Finding the strain along [010] under uniaxial stress that gives ZrHfO4 (Pc) a set minimum direct gap

For ZrHfO4 (Pc), we search for the strain along [010] under uniaxial stress that brings the minimum direct gap to 4.071 eV. A result within 0.005 eV counts as a match. The method is LDA, and the program is SIESTA. Only the following settings are possible for the runs: -2, -1, 0, +1 and +2 %.

The first run is at -2 %. It gives 4.026 eV. The search started at one end of the range, and the result was too low. That leaves only the settings on one side. I chose -1 % for the next run. The result was 4.073 eV. This result is within the tolerance. The search took two runs in total. Between the runs, interpolation gives about -1.04 % for exactly 4.071 eV.